Which of 14 crystals that contain niobium has a maximum zone-centre phonon frequency without LO shift of 199.24 cm⁻¹, within 30.00 cm⁻¹? The maximum zone-centre phonon frequency without LO shift is calculated for one candidate at a time. The calculations use r2SCAN in the unnamed plane-wave code. Each candidate's volume per atom comes from an earlier calculation. The table gathers these values.

```
candidate          volume per atom (Å³)
NbW (CsCl type)                  16.804
Nb2Mo3 (R-3m)                    16.502
Sc2NbSbO8 (Cm)                   13.693
Ta4NbP5 (P-6m2)                  15.837
YNbO4 (P2_1)                     11.987
Ti3NbGe2 (I4mm)                  16.252
NbW3 (Cu3Au type)                16.787
Nb3W2 (Fmmm)                     17.042
NbVMo (I4mm)                     15.559
Nb2O5 (Pmmn)                     14.029
Zr2TaNbN4 (P-6m2)                11.265
NbMo3 (P4/mmm)                   16.141
NbVC (P3m1)                      12.497
NbWMo2 (P2/m)                    16.206
```

For crystals that contain niobium, earlier results link two properties. When the volume per atom is larger, the maximum zone-centre phonon frequency without LO shift is mostly lower. The search follows this trend.

First comes Nb2O5. Its result is 976.98 cm⁻¹. Too high. The next candidate needs a larger volume per atom. That is Nb3W2, at 17.042 Å³. Its result is 212.58 cm⁻¹. This crystal meets the target of 199.24 cm⁻¹. The search is complete.